Calculations with MACE-MPA-0 in MACE tell us at which share of Sn replaced by Zr the volume per atom of SnO2 (rutile) equals 13.221 Å³ within 0.040 Å³. The available runs use 0, 25, 50, 75 and 100 %, and nothing lies in between.

We start at 25 % and obtain 12.827 Å³. The value is too low, but one run cannot tell us the direction. So we try 0 % and obtain 12.534 Å³. From a straight line through the last two points, the target lies at about 59 %. The nearest setting, 50 %, gives 13.059 Å³. A linear estimate gives about 65 %. Since 75 % is the nearest available setting, we run it and get 13.210 Å³. This lies within the tolerance, so the search stops after four runs.

The table lists each of these runs in turn, from first to last.

```
share replaced (%)  volume per atom (Å³)
25                                12.827
0                                 12.534
50                                13.059
75                                13.210
```